Search across 11 crystals that contain niobium. Target minimum direct gap: 1.127 eV ± 0.100 eV. Each candidate is run with LDA in Quantum ESPRESSO 7.5. The crystal structures used here had been relaxed with PBE.

Mean atomic mass, already available, per candidate:

```
candidate,structure,mean atomic mass (u)
LaYNb2O8,C2,45.1
NbTl6AsSe8,P-43m,126.6
Ba2NbAlO6,P4/mmm,49.1
Na2TaNbO6,R3,41.6
Rb3NbO8,I-42m,39.8
Li2TaNbO6,R3,38.4
Na3NbH6O7,R3,16.5
TaNbO5,Pm,50.6
TaNbH2O6,R3,37.2
Cs3NbO8,I-42m,51.6
NbNO,I4_1md,41.0
```

Among crystals that contain niobium, earlier results link a higher mean atomic mass to a smaller minimum direct gap in most cases. The search uses this to pick the next candidate. TaNbH2O6 is run first and gives 2.919 eV. Result too high. Next candidate Cs3NbO8, mean atomic mass 51.6 u, higher than before. Result 2.914 eV. The result is above target, so NbTl6AsSe8, with a higher mean atomic mass of 126.6 u, is next. It gives 1.064 eV. Match found after three runs: this is the crystal that was sought.